Target: a mean nearest-neighbour distance of 2.693 Å for ZnTe (zinc blende), within 0.001 Å, reached by adjusting the biaxial strain in the (001) plane. Method: SevenNet-0, in SevenNet. Calculations are available only at the following settings: -1.2, 0, +1.2 and +2.4 %.

Starting at 0 %, the result is 2.678 Å.

So far the result is too low. It is known that stretching a crystal usually moves its atoms apart. The search therefore continues with +2.4 %, and the calculation returns 2.693 Å. The result lies close enough to the target of 2.693 Å, and the search stops after two runs.